**Search among crystals of space group Cm that contain phosphorus for a target band gap**

The aim was to find which of 11 crystals of space group Cm that contain phosphorus had a band gap of 0.75 eV, within 0.04 eV. The band gap was calculated for one candidate at a time with PBE in VASP.

Earlier calculations had already given the formation energy for every candidate, as shown in the following table.

<table>
<tr><th>candidate</th><th>formation energy (eV/atom)</th></tr>
<tr><td>Na5Sb5P6H2</td><td>−0.072</td></tr>
<tr><td>Al5SbAs3P3</td><td>−0.363</td></tr>
<tr><td>Al2B2PN3</td><td>−0.757</td></tr>
<tr><td>AlGa4Sb3AsP</td><td>−0.227</td></tr>
<tr><td>Ga3In3Sb4AsP</td><td>−0.154</td></tr>
<tr><td>Al5GaSbP5</td><td>−0.485</td></tr>
<tr><td>InB7As3P5</td><td>−0.075</td></tr>
<tr><td>In2B2PN3</td><td>0.070</td></tr>
<tr><td>GaB4P5</td><td>−0.294</td></tr>
<tr><td>Cs4Sb3AsP2</td><td>−0.396</td></tr>
<tr><td>Ga2B2PN3</td><td>−0.330</td></tr>
</table>

For crystals of space group Cm that contain phosphorus, earlier results indicated that the band gap is mostly smaller where the formation energy is higher. This was used to pick candidates.

1. The search started from InB7As3P5, which gave 0.00 eV.
2. To raise the value, a lower formation energy was needed. Cs4Sb3AsP2, with a formation energy of −0.396 eV/atom, came next and gave 0.46 eV.
3. The result was below the target, and the next candidate was chosen with a lower formation energy. This was Al5GaSbP5 (−0.485 eV/atom), which gave 0.77 eV.

This crystal met the target of 0.75 eV and was therefore the one sought.